This part of the work searches over thickness of a film with (11-20) faces for ZrTiN2 (R-3m) until its work function matches 2.972 eV to within 0.020 eV, using PBEsol calculations in VASP 6.6.1. For now, the set of settings we can run is limited to 4.7, 6.2, 7.8 and 9.3 Å.

At 9.3 Å, the starting point, the result is 2.781 eV.

A value that is too low from the very end of the range narrows things down to one side. Our next run therefore used 7.8 Å, and it returned 2.817 eV.

Right direction, not far enough yet. Going on to 6.2 Å, we get 2.975 eV.

That is within the tolerance, so the search ends here after three runs.